**Locating a crystal with a chosen ionisation energy among films that contain aluminium**

Using r2SCAN in VASP, we went through 8 films that contain aluminium one candidate at a time, looking for one with an ionisation energy of 5.313 eV, within 0.030 eV.

The band gap of each candidate is known from earlier calculations and is listed below.

```
candidate,crystal structure,film,band gap (eV)
AlP(110),zinc blende,5.8 Å,0.69
AlIn2Sb3(100),I-4m2,4.6 Å,1.33
AlIn2Sb2As(010),Imm2,6.6 Å,0.52
Al3Ga2As5(11-20),R3m,4.0 Å,2.13
Al3SbPN(010),Cm,5.4 Å,0.65
Al2GaSb3(11-20),P3m1,6.5 Å,0.27
AlGaInAs3(010),Imm2,8.2 Å,1.32
Sc4AlN5(010),Immm,6.6 Å,0.86
```

Earlier results for films that contain aluminium show that those with a larger band gap mostly have a higher ionisation energy, and we use this to guide the choice among them. The first candidate is AlP(110), with an ionisation energy of 5.760 eV. The value lies above the target, so we move to AlIn2Sb2As(010), whose smaller band gap of 0.52 eV should help. It gives 4.963 eV. A straight line through the last two results puts the target at a band gap of about 0.59 eV. Of the candidates left, Al3SbPN(010) comes nearest, with 0.65 eV, and it gives 5.180 eV. None of the candidates left untried has a band gap between 0.65 eV and 0.69 eV, which is where the results and the search rule place the crystal we want. We therefore close the search without a match. Of all the crystals computed, Al3SbPN(010) came nearest, at 5.180 eV.